Determination of the biaxial strain in the (0001) plane at which MoTeS (R3m) attains a specified in-plane stress

The question considered is which biaxial strain in the (0001) plane brings the in-plane stress of MoTeS (R3m) to 3.728 GPa, with a tolerance of 0.700 GPa. It is answered by PET-OMAD-S+D3(BJ) calculations in UPET. The search is restricted to the computed settings, namely -3, -1.5, +1.5 and +3 %.

The search begins at +3 %, where the result is 6.315 GPa.

As more stretching needs more tensile stress, and the value obtained so far was too high, the search continued with -1.5 %. The result was -3.723 GPa.

On a straight line through the last two results, the target lies at approximately +1.8 %. At +1.5 %, the closest available setting, the value is 3.367 GPa.

This value lies within the tolerance of the target, and the search stops after three runs.